The task is to find, among 9 crystals of space group I-4, a crystal whose shear modulus is 31.8 GPa within 0.9 GPa. We use HSE06 in VASP 6.6.1 and calculate one candidate after the other. The following table shows the formation energy for all candidates, known from earlier calculations.

| candidate | formation energy (eV/atom) |
|---|---|
| Cd2SiGeP4 | -0.210 |
| CaMgInAgSe4 | -1.109 |
| AlCdAgHgTe4 | -0.465 |
| Mg2SiSnAs4 | -0.406 |
| Ga4Si2SeS | -0.310 |
| Al2CuAuSe4 | -0.715 |
| Cd4TeSeS2 | -0.691 |
| GaInCdSiAs4 | -0.312 |
| Mg2SiPbP4 | -0.324 |

Earlier results tell us something useful here: among crystals of space group I-4, the shear modulus is mostly higher when the formation energy is higher. The choice of candidates follows this trend.

Our first run is for GaInCdSiAs4, which gives 37.2 GPa.

The value is too high, so we choose AlCdAgHgTe4, which has a lower formation energy of -0.465 eV/atom. The calculation gives 16.3 GPa.

A linear estimate gives a formation energy of about -0.352 eV/atom for the target. The nearest remaining candidate is Mg2SiPbP4 (-0.324 eV/atom), which gives 31.8 GPa.

We are within the tolerance now, so the search stops here with this crystal after three runs.